The density of states near the Fermi level of crystals that contain niobium: a targeted search

This page records a search among 9 crystals that contain niobium for a density of states near the Fermi level of 0.50 states/eV per atom (tolerance 0.02 states/eV per atom). Each candidate was calculated individually with AM05 as implemented in VASP 6.6.1.

Values of the mean nearest-neighbour distance from earlier calculations are available for all candidates and are shown in the table.

| candidate | mean nearest-neighbour distance (Å) |
|---|---|
| TaNbC2 (R-3m) | 2.2168 |
| Nb3Al (Pm-3n) | 2.6551 |
| TiNbRu2 (P4/mmm) | 2.6488 |
| Nb3Co3Si2Ge (P-6) | 2.4330 |
| TaNb2C3 (P-3m1) | 2.2187 |
| TaNbPtRu5 (Pmm2) | 2.7099 |
| NbMoN2 (P-3m1) | 2.1740 |
| ScNbSi4 (I4/mmm) | 2.5811 |
| NbO2 (rutile) | 2.0311 |

Earlier results for crystals that contain niobium show that those with a larger mean nearest-neighbour distance mostly have a higher density of states near the Fermi level. This tendency guides the choice of the next candidate. For Nb3Al, the first candidate, the calculated density of states near the Fermi level is 1.55 states/eV per atom. The next candidate is NbO2, selected for its smaller mean nearest-neighbour distance of 2.0311 Å, since the previous value was too high. Its result is 0.51 states/eV per atom. The result falls within the tolerance, so this crystal is the one that was looked for, and the search ends after two runs.